### Finding the strain along [010] under uniaxial stress that gives TaMoAs2I2 (Cm) a desired volume per atom

Using VASP with PBE+D3(BJ), we looked for the strain along [010] under uniaxial stress at which TaMoAs2I2 (Cm) attains a volume per atom of 22.57 Å³, accepting results within 0.03 Å³. Runs are available at -2, -1, 0, +1 and +2 % and at no other settings.

Beginning at 0 %, we find 22.37 Å³. The value so far is too low. Since stretching a crystal usually gives it more volume, the next run moved to +2 %, which gave 22.65 Å³. The linear estimate based on the last two runs is about +1.4 %. Running at +1 %, the nearest setting on offer, gives 22.51 Å³. None of the settings gives a result within the tolerance. The target, 22.57 Å³, falls between the results for +1 % and +2 %, which sit next to each other in the list. Of these, +1 % comes closer, with 22.51 Å³, while a straight-line estimate between the two gives about +1.4 %.

The runs are gathered below, in the same order in which they were performed.

| strain (%) | volume per atom (Å³) |
|---|---|
| 0 | 22.37 |
| 2 | 22.65 |
| 1 | 22.51 |